The aim is to find, among 12 crystals that contain selenium, a crystal with an effective hole mass of 0.17 mₑ, to within 0.01 mₑ. Each candidate is calculated in turn with PBEsol+D3 in SIESTA.

I start from the band gaps of the candidates, which earlier calculations provide:

| candidate | structure | band gap (eV) |
|---|---|---|
| Zn5Te4Se | I-4 | 1.36 |
| MgCd3Se2S2 | P3m1 | 1.07 |
| Al4Te2SeS | P3m1 | 0.73 |
| Zn3SeS2 | I-4m2 | 2.08 |
| Zn2TeSe | Pmn2_1 | 0.96 |
| Sb2Se3 | Pnma | 0.73 |
| Cs3KNa4Se4 | P-43m | 1.60 |
| Mg2HgSe2S | I-4m2 | 1.27 |
| Cd2TeSe | Pmn2_1 | 0.52 |
| Mg2HgTe2Se | I-4m2 | 1.00 |
| In2HgSe4 | I-4 | 0.49 |
| MgCd2Se3 | P3m1 | 1.16 |

Guide for the choice: in earlier results for crystals that contain selenium, crystals with a larger band gap have mostly had a larger effective hole mass.

First, Zn2TeSe: 0.24 mₑ. That is too high, so I turn to a crystal with a smaller band gap: Al4Te2SeS, at 0.73 eV. It gives 0.34 mₑ. Al4Te2SeS moved the result further from the target, so the band gap alone is not a reliable guide. Since the value exceeds the target, we pick Cd2TeSe, with a smaller band gap of 0.52 eV. Its result is 0.17 mₑ. This crystal fits the requirement. Search complete.